Which of 10 crystals that contain zinc has a maximum zone-centre phonon frequency without LO shift of 154.9 cm⁻¹, within 10.0 cm⁻¹? We calculate the maximum zone-centre phonon frequency without LO shift with PBEsol+U in VASP 6.6.1, one candidate at a time.

For each candidate, the volume per atom is available from earlier calculations:

| candidate | structure | volume per atom (Å³) |
|---|---|---|
| Zn2TeSe | P3m1 | 24.4 |
| ZnPbTe2 | P-4m2 | 35.8 |
| ZnAlSbSe | R3m | 25.8 |
| ZnAlPSe | R3m | 21.1 |
| ZnO | wurtzite | 11.2 |
| ZnSiN2 | P3m1 | 10.2 |
| ZnAlSeN | R3m | 15.3 |
| SrZnCdAs2 | P3m1 | 23.5 |
| MgZnTeSe | Pmm2 | 27.1 |
| ZnCdO2 | P4/mmm | 11.3 |

We can use a trend from earlier results for crystals that contain zinc: those with a larger volume per atom mostly show a lower maximum zone-centre phonon frequency without LO shift.

The first candidate is ZnAlSbSe, and its maximum zone-centre phonon frequency without LO shift comes out as 345.9 cm⁻¹. Since the result is above the target, the next candidate should have a larger volume per atom. We choose ZnPbTe2 (35.8 Å³), which gives 158.1 cm⁻¹. This crystal therefore meets the target of 154.9 cm⁻¹, and the search is complete.